The task: find, among 16 crystals that contain aluminium, a crystal whose bulk modulus equals 199.6 GPa to within 6.0 GPa. MACE-MPA-0 calculations in MACE handle one candidate at a time.

The table below lists the volume per atom for each candidate, taken from earlier calculations.

| candidate | volume per atom (Å³) |
|---|---|
| ZnAl4CdO8 (F-43m) | 10.3 |
| AlGa4BP6 (Cm) | 19.3 |
| Al3CuRu (I4mm) | 13.6 |
| AlGaS3 (R32) | 18.2 |
| Al2GaInO6 (P-3m1) | 10.5 |
| Al2CuB6 (C2/m) | 8.3 |
| Al3Ni2Cu (P4mm) | 12.6 |
| Ta3Al3C5 (Cm) | 11.5 |
| KTi2AlO6 (Amm2) | 16.8 |
| AlGaInSb3 (P3m1) | 31.8 |
| AlIn3Sb3N (P3m1) | 29.2 |
| AlIn4As5 (R3m) | 28.3 |
| TaAl2Co3 (Pmma) | 12.6 |
| ZrAlN (P31m) | 13.4 |
| Al2GaInN4 (P2/m) | 10.0 |
| YbLaAl2O6 (P-3m1) | 12.9 |

For crystals that contain aluminium, earlier results link a larger volume per atom mostly to a lower bulk modulus. We pick candidates with this in mind.

A first calculation for Al2GaInN4 yields 232.3 GPa.

That is too high, so we take a crystal with a larger volume per atom: Al3CuRu, with 13.6 Å³. It gives 154.6 GPa.

Fitting a straight line to the last two results places the target at a volume per atom of about 11.5 Å³. Ta3Al3C5, at 11.5 Å³, is the closest of those left, and its result is 199.3 GPa.

That matches the target 199.6 GPa within the tolerance, and the search stops at this crystal after three runs.